For ZnCu (CsCl type), the pressure is adjusted until the calculated Fermi velocity lies within 0.01 ×10⁵ m/s of 14.13 ×10⁵ m/s. All runs use r2SCAN in the unnamed plane-wave code. Calculations are available only at the following settings: 0, 4, 8 and 12 GPa.

Run 1: at 0 GPa, result 14.01 ×10⁵ m/s.

An extreme setting was used first and gave a value below the target. The search is thus confined to the settings on the opposite side, of which 8 GPa is taken next. It yields 14.13 ×10⁵ m/s. The tolerance is met, and no further runs are needed. The search took two runs.